Which of 11 crystals of space group P2/m that contain oxygen has a bulk modulus of 39.91 GPa, within 3.00 GPa? We calculate the bulk modulus with SevenNet-l3i5+D3(BJ) in SevenNet 0.13.0, one candidate at a time.

The table lists the formation energy of every candidate, taken from earlier calculations.

\begin{tabular}{lr}
\hline
candidate & formation energy (eV/atom) \\
\hline
HfCd4SiO8 & -1.9050 \\
Si3GeO8 & -2.4653 \\
ScAlCu2O4 & -2.1941 \\
Cd4SiGeO8 & -1.5399 \\
Cd4SiSnO8 & -1.5368 \\
AlGaCu2O4 & -1.7224 \\
SiGeSn2O8 & -1.8953 \\
Bi4Te4SO & -0.3888 \\
Si2GeSnO8 & -2.1498 \\
AlInCu2O4 & -1.5613 \\
GeSn3O8 & -1.7116 \\
\hline
\end{tabular}

Among crystals of space group P2/m that contain oxygen, a higher formation energy mostly goes with a lower bulk modulus, according to earlier results. This guides our next pick.

1. For SiGeSn2O8, our first candidate, the bulk modulus is 215.69 GPa.
2. Since the value lies above the target, we move to a higher formation energy and take Bi4Te4SO, at −0.3888 eV/atom. It yields 41.08 GPa.

With this crystal the search is complete after two runs, since it is the one we are looking for.